# Matching a set value of Debye temperature in a screen of crystals of space group I-4m2

Among 11 crystals of space group I-4m2, one with a Debye temperature of 646.77 K, within 20.00 K, was sought. The Debye temperature was calculated for one candidate at a time with SevenNet at the SevenNet-l3i5 level. The candidates are listed below together with their mean nearest-neighbour distance, taken from earlier calculations.

```
candidate  mean nearest-neighbour distance (Å)
AlGa2As3                                  2.49
TiSi2SnO8                                 1.71
Al3P2N                                    2.16
AlGa2P3                                   2.38
Hf2TiNbN4                                 2.21
AlGa2Sb3                                  2.68
AlGa2N3                                   1.94
ZnCd2Se3                                  2.60
YSc2InN4                                  2.27
LuNbGe2O8                                 1.83
Sc2AsPO8                                  1.73
```

In earlier results for crystals of space group I-4m2, candidates with a larger mean nearest-neighbour distance mostly showed a lower Debye temperature. The search is directed accordingly. For Hf2TiNbN4, calculated first, the result was 473.44 K. A result below the target was obtained, so LuNbGe2O8 was selected, having a smaller mean nearest-neighbour distance of 1.83 Å. The calculation gave 510.92 K. The value falls short of the target. Accordingly, TiSi2SnO8, whose mean nearest-neighbour distance is smaller at 1.71 Å, was calculated next and yielded 640.16 K. The target of 646.77 K is thus met within the tolerance, and the search is concluded after three runs.